Share of Se replaced by S as a handle on the density of InSbSe (Pm)

Using rev-vdW-DF2 in VASP, we vary the share of Se replaced by S for InSbSe (Pm) until its density comes to 4.966 g/cm³, within 0.020 g/cm³. The set of possible settings is limited to 0, 25, 50, 75 and 100 %.

The search begins with a run at 100 %, which gives 4.844 g/cm³. Starting from an extreme setting gave a value that is too low. That leaves settings on one side only, and the next run, with 75 %, gives 4.967 g/cm³. This result is close enough to 4.966 g/cm³, so we stop here. By interpolation, the setting for exactly 4.966 g/cm³ is about 75.2 %.